This search goes through 9 crystals of space group R3m one at a time, calculating the band gap with PBE0 in VASP, until one reaches 1.52 eV within 0.06 eV. Relaxation of the structures had been done with PBE ahead of these runs. The table lists the known mean atomic mass of every candidate.

| candidate | mean atomic mass (u) |
|---|---|
| MgHgTeSe | 107.9 |
| AlInSbP | 73.6 |
| Zn4HgS5 | 62.2 |
| MnCdSe2 | 81.3 |
| ScAgS2 | 54.2 |
| HfSeS | 96.5 |
| Al2AsP | 40.0 |
| Mg2ZnHgTe4 | 103.1 |
| LiCuIBr | 69.3 |

Among earlier results for crystals of space group R3m, those with a higher mean atomic mass mostly have a smaller band gap, which guides the choice here.

Starting with MnCdSe2, we obtain 2.05 eV. Above the target, hence a higher mean atomic mass: HfSeS, with 96.5 u, gives 1.74 eV. The last two results, taken on a straight line, point to a mean atomic mass near 107.3 u. Next is MgHgTeSe, closest at 107.9 u. It gives 1.53 eV. This is the crystal sought, so the search ends here.